The aim is to find, among 15 crystals of space group P-6m2, one with a density of states near the Fermi level of 0.84 states/eV per atom to within 0.03 states/eV per atom. Each candidate is calculated in turn with r2SCAN in the unnamed plane-wave code. Earlier calculations give the mean nearest-neighbour distance of each candidate:

```
candidate,mean nearest-neighbour distance (Å)
LiY6Al,3.3271
ZrVC2,2.1338
Nb2MoN3,2.2053
Zr3HfN4,2.2822
IrRu5,2.6362
Nb2WCN2,2.1867
Ti2SeS,2.5120
Th2CoAu3,2.8605
TaNbCN,2.2254
Y6ZnAg,3.2597
InCuPd2,2.6339
Fe7Ru,2.4040
TiTa3N4,2.1951
HfNbC2,2.3010
NbAlMoC,2.3067
```

For crystals of space group P-6m2, earlier results link a larger mean nearest-neighbour distance to a higher density of states near the Fermi level in most cases. Candidates are picked with this in mind.

We begin with IrRu5, which gives 0.80 states/eV per atom. To raise the value, the next candidate has a larger mean nearest-neighbour distance. This is Y6ZnAg at 3.2597 Å, giving 0.96 states/eV per atom. From the last two results, a linear estimate points to a mean nearest-neighbour distance of roughly 2.7921 Å. Among those left, Th2CoAu3 is closest with 2.8605 Å. It returns 0.84 states/eV per atom. That meets the target of 0.84 states/eV per atom within the tolerance. The search ends here, after three runs.